At which share of C replaced by N does the entropy at 298 K of HfC (rock salt) come to 20.9 J/(K·mol of atoms), within 0.1 J/(K·mol of atoms)? This is determined here with PBEsol calculations carried out in VASP 6.6.1. Only the settings 0, 25, 50, 75 and 100 % are available for the runs.

The search begins at 0 %, where the result is 19.4 J/(K·mol of atoms). With the first run at an extreme setting and its value too low, all remaining choices lay on one side. Of these, 25 % was taken next. Its result was 20.0 J/(K·mol of atoms). Since the target has not yet been reached but the direction is correct, the next calculation goes further, to 50 %, and gives 20.3 J/(K·mol of atoms).

A linear estimate from the last two points puts the target at roughly 100 %. The next run is therefore made at 100 %, the nearest available setting, and gives 22.0 J/(K·mol of atoms). A straight line through the last two results reaches the target at about 68 %. The nearest available setting is 75 %, which gives 20.9 J/(K·mol of atoms). The value now agrees with the target of 20.9 J/(K·mol of atoms) within the tolerance, and the search is complete after five runs.